## Worked example: choosing among crystals of space group P-4m2 by maximum zone-centre phonon frequency without LO shift

We want to find, among 10 crystals of space group P-4m2, a crystal with a maximum zone-centre phonon frequency without LO shift of 309.3 cm⁻¹, allowing 9.0 cm⁻¹ either way. The maximum zone-centre phonon frequency without LO shift is calculated one candidate after another with LDA in SIESTA.

The table below lists, for each candidate, the bulk modulus obtained in earlier calculations.

| candidate | bulk modulus (GPa) |
|---|---|
| GaInAs2 | 65.0 |
| Ge3Pb | 54.9 |
| LiIn3P2Te2 | 44.8 |
| In2AsP | 64.7 |
| GaAlSb2 | 56.1 |
| Pd2NCl | 135.6 |
| GaInP2 | 76.9 |
| Ga2SbAs | 61.4 |
| GaAlP2 | 87.3 |
| LiAgPbN2 | 94.8 |

For crystals of space group P-4m2, earlier results indicate that bulk modulus and maximum zone-centre phonon frequency without LO shift mostly rise together: those with a higher bulk modulus tend to have a higher maximum zone-centre phonon frequency without LO shift. We let this steer the search. Beginning with GaInP2, we find 346.7 cm⁻¹. We are above the target and therefore move to a lower bulk modulus. For In2AsP, at 64.7 GPa, we find 306.6 cm⁻¹. We have therefore found the crystal we were looking for, after two runs in total.